Calculations at the PBE level in VASP are used here to find at which strain along [11-20] under uniaxial stress the density of Sc2Hf2InN5 (R-3m) equals 7.899 g/cm³, within 0.010 g/cm³. For now, the runs are limited to the settings -2, -1, 0, +1 and +2 %.

At 0 %, the first result is 7.992 g/cm³. Our value at this stage is too high, and stretching a crystal usually lowers its density. The next setting is therefore +1 %, with a result of 7.944 g/cm³. From the last two runs, a straight line puts the target at about +1.9 %. Closest to that is +2 %, with a result of 7.896 g/cm³. Being within the tolerance, this result concludes the search.